### A search among crystals that contain carbon for a wanted elastic constant C44

Among 12 crystals that contain carbon, which one has an elastic constant C44 of 214.63 GPa, within 6.00 GPa? To answer this, we calculate the elastic constant C44 with r2SCAN in the unnamed code, one candidate after another. The formation energy of each candidate is known from earlier calculations. The values are listed below.

```
candidate,formation energy (eV/atom)
ZrHf2C2N (P3m1),-1.45
Hf2WCN2 (P3m1),-0.94
HfTi2C2N (I4mm),-1.34
TiNbC2 (P4/mmm),-0.90
Ti2NbCN2 (P3m1),-1.47
TaMo2C2N (P-3m1),-0.28
Ta4SiC3 (P6_3/mmc),-0.66
SiSn3C4 (P-43m),0.50
ZrAlC2 (R-3m),-0.18
TiMoC (I4_1md),-0.47
Nb4Ru2CN (P-3m1),-0.52
NbSiC2 (P6_3mc),0.03
```

Among crystals that contain carbon, a higher formation energy mostly goes with a lower elastic constant C44. We use this to guide the search.

We begin with HfTi2C2N. The result is 201.31 GPa. The value is too low. A lower formation energy is called for, so Ti2NbCN2 comes next (-1.47 eV/atom). The result is 212.20 GPa. This crystal meets the requirement, and the search ends.